## Which of the crystals that contain calcium has the wanted effective hole mass

Task: among 13 crystals that contain calcium, identify one whose effective hole mass is 0.627 mₑ to within 0.050 mₑ. The effective hole mass is obtained with r2SCAN+rVV10 calculations in the unnamed code, one crystal at a time. The following table lists the band gap for each candidate, taken from earlier calculations.

| candidate | structure | band gap (eV) |
|---|---|---|
| Ca3HgO4 | P4/mmm | 0.478 |
| Ba2CaTi3O9 | P-3m1 | 2.208 |
| Ca2ZrGeO6 | Amm2 | 3.760 |
| SrCaZr2O6 | Cmmm | 3.833 |
| CaZr2PbO6 | Cmmm | 3.352 |
| BaCaZr2O6 | Cmmm | 3.704 |
| CaZnSn2O4 | P4mm | 1.666 |
| Sr2Ca2BiSbO | I4mm | 1.116 |
| CaHfAl2O6 | R32 | 4.565 |
| Sr3CaNb2O9 | P-3m1 | 3.390 |
| CaHf2PbO6 | Imm2 | 3.783 |
| CaZnO2 | P-4m2 | 1.444 |
| Ca2TaInO6 | P4/mmm | 1.401 |

We are guided by earlier results for crystals that contain calcium: where the band gap is larger, the effective hole mass is mostly larger as well.

The first candidate is CaHfAl2O6. Its effective hole mass comes out at 0.954 mₑ. Too high, so SrCaZr2O6 is tried next, with its smaller band gap of 3.833 eV. Result: 1.271 mₑ. The result for SrCaZr2O6 moved away from the target, against the rule of thumb, so the band gap is not all that counts. The search continues. Since the value exceeds the target, we choose a smaller band gap: Ba2CaTi3O9 (2.208 eV), which gives 1.168 mₑ. Above target, so the next candidate has a smaller band gap. This is Sr2Ca2BiSbO, at 1.116 eV, giving 0.270 mₑ. A linear estimate from the last two results gives a band gap of roughly 1.550 eV. The closest remaining candidate is CaZnO2, at 1.444 eV, which gives 3.156 mₑ. The linear estimate for the band gap is about 1.157 eV. The nearest candidate left is Ca2TaInO6 (1.401 eV), giving 0.629 mₑ. This crystal therefore meets the requirement, which ends the search.